Looking for the biaxial strain in the (001) plane that gives ZrNb2N3 (Immm) a mean nearest-neighbour distance of 2.2133 Å (within 0.0020 Å). Using PET-MAD-S 1.6 in UPET. The available settings are -2, -1, 0, +1 and +2 %. Nothing in between can be run.

First run at 0 %: 2.2053 Å. The result is too low. From physics, stretching a crystal usually moves its atoms apart. So the search goes to +1 %. It gives 2.2094 Å. By a straight line through the last two points, the target lies at about +2.0 %. The run at +2 %, the closest setting available, gives 2.2140 Å. The result is within the tolerance. The search is finished after three runs.